**Finding the biaxial strain in the (001) plane that gives V3Si (Pm-3n) a chosen mean nearest-neighbour distance**

We want the biaxial strain in the (001) plane that brings the mean nearest-neighbour distance of V3Si (Pm-3n) to 2.378 Å, to within 0.001 Å. Calculations with PBEsol in the unnamed plane-wave code are used to find it. Runs are limited to 0, +0.5, +1 and +1.5 %, and no other setting can be chosen.

A first run at 0 % yields 2.393 Å. The first run used the setting at one end of the available range, and its result was too high. That leaves only the settings on one side, so the workflow moves on to +0.5 %, which gives 2.377 Å.

With that, the target is reached within the tolerance and the workflow stops. An interpolation between the runs puts the exact value of 2.378 Å at about +0.469 %.